Suppose a band gap of 1.21 eV is required, within 0.06 eV. Which of 11 crystals that contain zirconium provides it? We calculate candidates one at a time, using CP2K with PBE. Before starting, we collect the formation energy of each candidate from earlier calculations in a table.

| candidate | structure | formation energy (eV/atom) |
|---|---|---|
| CaZrHfPbO6 | F-43m | −2.85 |
| Zr2Rh2BiSb | R3m | −0.76 |
| ZrTi2SiO8 | P-1 | −2.91 |
| ZrSnTeS3 | P2 | −0.67 |
| Zr3VB4 | Pm | −0.65 |
| ZrHfW2N4O4 | Cm | −1.77 |
| Zr2In3Au3 | Amm2 | −0.33 |
| Zr3Hf2CN4 | I4mm | −1.71 |
| ZrSiGe2O8 | Amm2 | −2.08 |
| ZrNbSi2N4 | Cmmm | −0.40 |
| Zr4AlGe | P-6m2 | −0.49 |

For crystals that contain zirconium, a higher formation energy mostly goes with a smaller band gap, as earlier results show. We use this to choose.

We begin with Zr2In3Au3 and obtain 0.00 eV.

Too low, then. Next is Zr3Hf2CN4, whose formation energy of −1.71 eV/atom is lower, and it yields 0.00 eV.

To bring the value up, the next candidate has a lower formation energy: ZrTi2SiO8 (−2.91 eV/atom). It returns 1.44 eV.

By a straight line through the two latest results, the target lies near a formation energy of −2.72 eV/atom. Trying CaZrHfPbO6 (−2.85 eV/atom) gives 2.91 eV.

The value for CaZrHfPbO6 went the wrong way, which shows that formation energy alone does not decide the outcome. We go on. To bring the value down, ZrHfW2N4O4 is calculated (formation energy −1.77 eV/atom, higher): 1.25 eV.

Here we have found the crystal in question, and no further run is needed.